**Pressure as a handle on the linear thermal expansion coefficient at 300 K of AuSn (NiAs type)**

For AuSn (NiAs type), we want the pressure that gives a linear thermal expansion coefficient at 300 K of 16.1 ×10⁻⁶/K within 0.2 ×10⁻⁶/K. Calculations with PET-OMAD-S in UPET 0.3.1 settle this. The set of possible settings is limited to 0, 0.5, 1, 1.5 and 2 GPa.

The search begins with a run at 0.5 GPa, which gives 14.9 ×10⁻⁶/K. The result lies too low. A single run shows no direction, so we add one at 1.5 GPa, giving 13.0 ×10⁻⁶/K. From the last two runs, a linear estimate places the target at about −0.13 GPa. At 0 GPa, the nearest available setting, we obtain 16.0 ×10⁻⁶/K. That is within the tolerance, which ends the search after three runs.